We look for the biaxial strain in the (001) plane that gives CsK3Cl4 (Pm-3m) a minimum direct gap of 4.446 eV, within 0.006 eV. Each run is a PBE calculation in CP2K. Runs were possible at a fixed set of settings only. These were -1.6, -0.8, 0, +0.8 and +1.6 %.

We start at -0.8 %. The result is 4.564 eV.

That is too high. One run does not show which way to go, so we try 0 %. It gives 4.557 eV.

The change helped but fell short. A run further along, at +0.8 %, gives 4.503 eV.

Fitting a straight line to the last two runs gives about +1.64 %. So the next run is at +1.6 %. It gives 4.449 eV.

This is close enough to the target of 4.446 eV. The search stops after four runs.